The task was to find a crystal with a mean nearest-neighbour distance of 2.08 Å, within 0.03 Å, among 9 crystals of space group P3m1. Calculations used PBE in VASP, one crystal after another.

The mean atomic mass was already known for every candidate. It is listed below.

| candidate | mean atomic mass (u) |
|---|---|
| CaLiLaHf3O9 | 57.7 |
| NaLiSO | 19.5 |
| TaV4CN4 | 45.3 |
| Ta2CuAgS4 | 82.7 |
| GaIn5Sb6 | 114.5 |
| TaNbMoP3 | 77.1 |
| In3AsPN | 77.4 |
| MgHg3Te2S2 | 118.2 |
| CaZnCdSb2 | 92.3 |

We relied on a trend seen in crystals of space group P3m1. Where the mean atomic mass was higher, the mean nearest-neighbour distance was mostly larger too. The next candidate was picked on that basis.

We started with Ta2CuAgS4. It gave 2.39 Å.

That was too high. So a crystal with a lower mean atomic mass came next: CaLiLaHf3O9, with 57.7 u. It gave 2.08 Å.

This was the one. It met the target of 2.08 Å, and the search ended after two runs.